This section determines the pressure at which the mean nearest-neighbour distance of InCu (R-3m) reaches 2.714 Å, within 0.007 Å. The answer is obtained from PBE calculations in GPAW 26.7.0. The available runs are restricted to the settings 0, 5, 10, 15 and 20 GPa.

The first run, at 15 GPa, gives 2.683 Å. The last value was too low. Because pressure usually brings the atoms closer together, the search continued at 10 GPa, where the value is 2.712 Å. The value is within the tolerance of the target, so the search stops here, after two runs in total.